The aim is to identify, from 15 crystals that contain bromine, a crystal whose elastic constant C33 equals 57.4 GPa with a tolerance of 2.0 GPa. Candidates are calculated one after another with PBEsol in GPAW. Previously computed values of the formation energy are collected for all candidates in the following table.

<table>
<tr><th>candidate</th><th>formation energy (eV/atom)</th></tr>
<tr><td>RbSn2AsBr2 (P-6m2)</td><td>-0.7684</td></tr>
<tr><td>Li2CuBr3 (P-3m1)</td><td>-1.1714</td></tr>
<tr><td>Tl3Br2Cl (P-6m2)</td><td>-0.8899</td></tr>
<tr><td>NaSn2AsBr2 (P-6m2)</td><td>-0.7350</td></tr>
<tr><td>KSnPBr2 (P-6m2)</td><td>-0.7120</td></tr>
<tr><td>Tl2IBr (P4/mmm)</td><td>-0.7916</td></tr>
<tr><td>Cu2BrCl (P3m1)</td><td>-0.3688</td></tr>
<tr><td>BaNa2BrN (P4/mmm)</td><td>-0.6981</td></tr>
<tr><td>MnInBr3 (R3m)</td><td>-0.7202</td></tr>
<tr><td>Cs5Br4Cl (I4/m)</td><td>-1.9348</td></tr>
<tr><td>LiCrPBr (P3m1)</td><td>-0.6397</td></tr>
<tr><td>KSn2AsBr2 (P-6m2)</td><td>-0.7800</td></tr>
<tr><td>Ca2AsBr (R-3m)</td><td>-1.6164</td></tr>
<tr><td>CsSn2AsBr2 (P-6m2)</td><td>-0.7669</td></tr>
<tr><td>CsSnBrCl2 (P4/mmm)</td><td>-1.4458</td></tr>
</table>

Among crystals that contain bromine, previous calculations show that a higher formation energy generally accompanies a higher elastic constant C33. The selection is informed by this correlation.

The initial calculation, for Tl3Br2Cl, returns an elastic constant C33 of 38.2 GPa.

Since the result lies below the target, the next candidate should have a higher formation energy. The choice is Cu2BrCl (-0.3688 eV/atom), giving 89.1 GPa.

Joining the two most recent results with a straight line indicates a formation energy of roughly -0.6933 eV/atom. BaNa2BrN, at -0.6981 eV/atom, is the closest remaining choice and returns 71.0 GPa.

From a linear estimate through the last two points, the target should lie at a formation energy of approximately -0.9455 eV/atom. We therefore calculate Tl2IBr (-0.7916 eV/atom), the nearest remaining candidate, obtaining 47.5 GPa.

With the value too low, a higher formation energy is sought, and KSnPBr2 (-0.7120 eV/atom) is selected. It returns 57.5 GPa.

The target is reproduced within the tolerance, and this crystal is accordingly selected.